# Finding a crystal with a required density among crystals of space group P4/nmm

Our question is which of 12 crystals of space group P4/nmm has a density equal to 7.2 g/cm³, within a tolerance of 0.2 g/cm³. We answer it by calculating one candidate at a time, with SevenNet-0 in SevenNet.

The table below gives the mean atomic mass of each candidate, which is known in advance.

```
candidate	mean atomic mass (u)
NaZnAs	54
SrAgSBr	77
NbAlC	44
LaMnAs	90
NiPd2RuGe2	86
BaO	77
CaNiGe	57
LiFeP	31
SrAgSCl	66
TaW	182
NiRuGe	77
TbTe2	138
```

Within crystals of space group P4/nmm, earlier results show that the density is mostly higher when the mean atomic mass is higher. This observation guides the choice that follows.

The first candidate is BaO, with a calculated density of 5.7 g/cm³.

The result lies below the target. We therefore turn to LaMnAs, which has a higher mean atomic mass of 90 u, and obtain 7.1 g/cm³.

Its value matches the target of 7.2 g/cm³ within the tolerance, so this crystal is the one we sought.